Which of these 14 crystals that contain platinum has a formation energy of -0.870 eV/atom, to within 0.020 eV/atom? We find out by calculating candidates one after another with PBEsol in VASP 6.6.1. Earlier calculations give the following volume per atom for each candidate.

```json
[
  {"candidate": "ScPt5", "structure": "P6/mmm", "volume per atom (Å³)": 17.2},
  {"candidate": "Fe3Co3Ni5Pt", "structure": "Pm", "volume per atom (Å³)": 11.0},
  {"candidate": "TiCoCuPt", "structure": "Pmmm", "volume per atom (Å³)": 12.7},
  {"candidate": "Fe3Ni4Pt", "structure": "R-3m", "volume per atom (Å³)": 11.4},
  {"candidate": "Pt3Se4S2", "structure": "C2/m", "volume per atom (Å³)": 19.1},
  {"candidate": "HfPtSn2Se8", "structure": "C2/m", "volume per atom (Å³)": 25.1},
  {"candidate": "RbNaPtI6", "structure": "F-43m", "volume per atom (Å³)": 37.3},
  {"candidate": "CoNi4Pd2Pt", "structure": "P4mm", "volume per atom (Å³)": 12.1},
  {"candidate": "InPt2Sb", "structure": "Pmn2_1", "volume per atom (Å³)": 19.2},
  {"candidate": "PtRu2", "structure": "P-62m", "volume per atom (Å³)": 13.9},
  {"candidate": "PtBi2", "structure": "I4/mmm", "volume per atom (Å³)": 24.3},
  {"candidate": "Mg3Pt2", "structure": "P6_3/mmc", "volume per atom (Å³)": 19.7},
  {"candidate": "Fe2PdPt", "structure": "Pmmm", "volume per atom (Å³)": 13.3},
  {"candidate": "MnGa2Pt4Re", "structure": "R-3m", "volume per atom (Å³)": 14.7}
]
```

The choice is guided by earlier results for crystals that contain platinum, where a larger volume per atom usually came with a lower formation energy.

Starting with HfPtSn2Se8, we get a formation energy of -0.555 eV/atom. That is too high, so we move to a crystal with a larger volume per atom: RbNaPtI6, at 37.3 Å³. It gives -0.871 eV/atom. Done. RbNaPtI6 gives -0.871 eV/atom, close enough to -0.870 eV/atom, and it took two runs.